Which of the 10 films with (010) faces has an ionisation energy of 6.1 eV? A result within 0.1 eV is accepted, and the ionisation energy is obtained for each candidate separately from HSE06 calculations in the unnamed code. The geometries were taken from an earlier relaxation carried out with PBE. Earlier calculations give the band gap of the candidates, which is tabulated below.

```
candidate	crystal structure	film	band gap (eV)
SiGe(010)	Amm2	13.9 Å, H-capped	1.48
GaIn3N4(010)	Cm	8.7 Å	1.39
MgZn2O3(010)	Imm2	14.7 Å	3.19
Mg3Zn4Cd2O9(010)	–	15 Å, Cd at the surface	2.27
MgWO4(010)	P2/c	17.3 Å	4.87
Sc2TaNbO8(010)	Cmmm	10.4 Å	3.44
YScInN3(010)	Imm2	7.1 Å	2.26
MgCd3O4(010)	Cm	8.9 Å	2.22
HfSnO4(010)	Cmmm	10.4 Å	2.87
Mg3Zn2O5(010)	Immm	8.6 Å	3.92
```

For films with (010) faces, earlier results indicate that the ionisation energy is mostly higher where the band gap is larger. This trend is used in choosing the next candidate.

The search is begun with GaIn3N4(010), for which 5.9 eV is obtained. As the result is too low, SiGe(010) is taken next, its band gap of 1.48 eV being larger. The calculation gives 4.8 eV. For SiGe(010), the value departs from the target instead of approaching it, which shows that the band gap is not the only factor. The search goes on. Since the result falls short of the target, the next candidate should have a larger band gap. Mg3Zn4Cd2O9(010) is chosen (2.27 eV), and 6.0 eV is obtained. This crystal is therefore the one sought, and the search is ended.